The search covered 9 crystals that contain germanium, and the aim was a band gap of 5.0 eV, within 0.2 eV. The band gap was obtained for each candidate in turn with LDA in Quantum ESPRESSO. The atomic positions and cells had been relaxed with HSE06 before the present calculations were made. For every candidate, the mean atomic mass had been known beforehand. The values are given below.

| candidate | mean atomic mass (u) |
|---|---|
| ZnAg2GeSe2S2 (Fmm2) | 72 |
| Hf2SiGeO8 (I-4m2) | 49 |
| ZrGeO4 (I4_1/a) | 38 |
| ZnCu2GeS4 (Ama2) | 49 |
| CdAg2GeSe2S2 (Fmm2) | 78 |
| HfGeO4 (I4_1/amd) | 53 |
| SiGe (P-6m2) | 50 |
| Ag2HgGeSe2S2 (Fmm2) | 89 |
| MgGeAs2 (I-42d) | 62 |

The selection was guided by earlier results for crystals that contain germanium, in which the band gap was mostly smaller where the mean atomic mass was higher.

The search began with HfGeO4, which gave 4.3 eV. As the value was below the target, Hf2SiGeO8 was calculated next, having a lower mean atomic mass, 49 u. It gave 4.9 eV. The crystal examined last was accordingly the one being looked for.